Target density for Sc2AlN3 (I4/mmm) through adjustment of the strain along [001] under uniaxial stress

This section describes a search: at which strain along [001] under uniaxial stress does the density of Sc2AlN3 (I4/mmm) come to 4.22 g/cm³, within 0.01 g/cm³? The calculations were done with PBEsol, using Quantum ESPRESSO. For this question the available settings are 0, +1.5, +3 and +4.5 %. Intermediate values cannot be run.

At 0 %, the first calculation gives 4.25 g/cm³. The result so far is too high, and stretching a crystal usually lowers its density. On that basis the search continues with +1.5 %, which returns 4.22 g/cm³. With this result inside the tolerance, the search is complete. It took two runs in total.